### Finding among oxygen vacancies in crystals that contain oxygen a crystal with a given defect formation energy

Which of 14 oxygen vacancies in crystals that contain oxygen has a defect formation energy of 6.29 eV, within 0.20 eV? The defect formation energy is calculated for one candidate at a time with PBE in Quantum ESPRESSO 7.5. Before the search begins, the maximum shift of a host atom of each candidate is taken from earlier calculations and listed in the table that follows.

```
candidate	crystal structure	defect	max. shift of a host atom (Å)
BeSO4	I-4	O vacancy, cell of 29 atoms	0.27
CaZrNb2O8	C2	O vacancy (site 3 of 4), cell of 23 atoms	0.27
AlInO3	R32	O vacancy (4-fold site), cell of 39 atoms	0.37
In2CdO4	spinel	O vacancy, cell of 27 atoms	0.35
YAuO2	P6_3/mmc	O vacancy, −1.5% biaxial strain in the (0001) plane, cell of 31 atoms	0.85
ZrHfGe2O8	I-4	O vacancy (site 1 of 2), cell of 23 atoms	0.32
Cd2SeSO8	Pm	O vacancy (site 2 of 6), cell of 23 atoms	0.45
Mg2ZnCdO4	P4/mmm	O vacancy (next to 4 Mg and 2 Zn), cell of 31 atoms	0.30
LaAlO3	Imma	O vacancy (site 1 of 2), cell of 39 atoms	0.05
Rb2Hf2O5	P4/mmm	O vacancy (6-fold site), cell of 35 atoms	0.06
ZrHf3O8	Pmm2	O vacancy (site 2 of 6), cell of 23 atoms	0.11
LiAlAs2O7	C2	O vacancy (next to 1 Al, 1 As and 1 Li), cell of 32 atoms	0.71
Mg3ZnO4	R-3m	O vacancy (next to 3 Mg and 3 Zn), cell of 31 atoms	0.13
ZrSO	P4/nmm	O vacancy, cell of 23 atoms	0.06
```

In earlier results for oxygen vacancies in crystals that contain oxygen, the defect formation energy mostly falls as the maximum shift of a host atom rises, so that a larger maximum shift of a host atom goes with a lower defect formation energy. The candidates are chosen accordingly.

The first crystal to be calculated is the O vacancy in Mg2ZnCdO4, and the result is 5.04 eV. Because the value is too low, the search turns to the O vacancy in ZrHf3O8, which has a smaller maximum shift of a host atom (0.11 Å). The calculation gives 6.05 eV. To bring the value up, the next candidate should have a smaller maximum shift of a host atom. The choice is the O vacancy in Rb2Hf2O5, at 0.06 Å, which gives 6.34 eV. This value matches 6.29 eV within the tolerance, so this crystal is the one that was looked for.